The question is at which biaxial strain in the (010) plane the minimum direct gap of KTaCu2Se4 (Ama2) reaches 1.678 eV, within 0.010 eV. It is answered by calculations with PBEsol in Quantum ESPRESSO 7.5. At settings other than -2, -1, 0, +1 and +2 %, no runs could be done.

At 0 %, the first calculation yields 1.590 eV.

The value lies below the target. To establish the direction of change, a further run is made at +1 %, which yields 1.645 eV.

A linear estimate from the last two results places the target near +1.6 %. The run is made at +2 %, the closest available setting, and yields 1.697 eV.

Between the adjacent settings +1 % and +2 % the result passes the target of 1.678 eV without either value lying within the tolerance. The nearest result is that of +2 %, 1.697 eV. Interpolating linearly, the target would be reached at about +1.6 %.